Adjustment of strain along [010] under uniaxial stress to reach the required volume per atom of W4Se5S3 (Cm)

This memo records a search for the strain along [010] under uniaxial stress at which W4Se5S3 (Cm) has a volume per atom of 19.486 Å³, within 0.020 Å³, using rev-vdW-DF2 in VASP. The set of permitted settings is -1.5, -0.75, 0, +0.75 and +1.5 %. Runs outside this set are not possible.

At 0 %, the first result is 19.660 Å³. Stretching a crystal usually gives it more volume. With the value too high, this points to −1.5 % as the next setting. Result: 19.474 Å³. The target of 19.486 Å³ is met within tolerance, and the search stops here. Interpolation between the runs puts exactly 19.486 Å³ at about −1.403 %.